Choice of share of As replaced by P for a set density of GaInAs2 (P-4m2)

Which share of As replaced by P gives GaInAs2 (P-4m2) a density of 5.27 g/cm³? The tolerance is 0.05 g/cm³. Runs with PBEsol in VASP settle this. Only the settings 0, 25, 50, 75 and 100 % are available for runs.

Starting at 0 % gives a value of 5.46 g/cm³.

The first setting tried was the outermost one available. The value it produced was too high. Only one direction is left open. The next run uses 25 % and returns 5.27 g/cm³.

This value counts as a match for the target of 5.27 g/cm³. The search ends here.